**The isotopically pure lattice thermal conductivity at 300 K of crystals that contain silicon: looking for a match**

Among 12 crystals that contain silicon, we are looking for one whose isotopically pure lattice thermal conductivity at 300 K is 33.42 W/(m K), to within 2.00 W/(m K). Each candidate is calculated in turn with PBEsol in the unnamed code. From earlier calculations, we already know the transverse speed of sound of each candidate. The table below lists these values.

| candidate | transverse speed of sound (km/s) |
|---|---|
| Si7Ge (P-43m) | 4.7 |
| Zn2SiGeSb4 (I-4) | 2.4 |
| SiGePb (C2/m) | 2.1 |
| SiGe5N8 (R-3m) | 5.4 |
| SiO2 (P3_221) | 3.9 |
| Lu2Si2O7 (C2/m) | 3.2 |
| SiGe (R-3m) | 3.8 |
| Si5Sn2Pb (Cmm2) | 2.6 |
| AuSi2P3 (Imm2) | 3.0 |
| Si4Ge (C2/m) | 4.5 |
| AgSi2P3 (Imm2) | 3.3 |
| Si5GeSn2 (Cmm2) | 3.4 |

For crystals that contain silicon, earlier results point to a simple trend: the transverse speed of sound and the isotopically pure lattice thermal conductivity at 300 K tend to rise together, so a higher transverse speed of sound mostly means a higher isotopically pure lattice thermal conductivity at 300 K. That trend guides our choice. The search opens with Si7Ge, whose calculated isotopically pure lattice thermal conductivity at 300 K is 60.21 W/(m K). The result is above the target. We therefore move to a lower transverse speed of sound and try Si5GeSn2 (3.4 km/s), which gives 33.15 W/(m K). With that, this crystal meets the target of 33.42 W/(m K), and no further candidates need checking.